Finding the biaxial strain in the (10-10) plane at which TaMoC2 (R-3m) reaches a target density

Target: a density of 11.32 g/cm³ for TaMoC2 (R-3m), with a tolerance of 0.03 g/cm³. We vary the biaxial strain in the (10-10) plane and calculate each case with PBEsol in the unnamed plane-wave code. Only 0, +1.2, +2.4 and +3.6 % are possible settings for a run here.

Run one, at 0 %: 11.84 g/cm³. We are too high at the moment. We know that stretching a crystal usually lowers its density. That points to +1.2 %, which gives 11.66 g/cm³. The linear estimate from the last two runs is about +3.5 %. The nearest setting we can use is +3.6 %: 11.32 g/cm³. That is inside the tolerance. No further runs are needed.

The following table puts the runs described above side by side, in the sequence they were made.

| strain (%) | density (g/cm³) |
|---|---|
| 0 | 11.84 |
| 1.2 | 11.66 |
| 3.6 | 11.32 |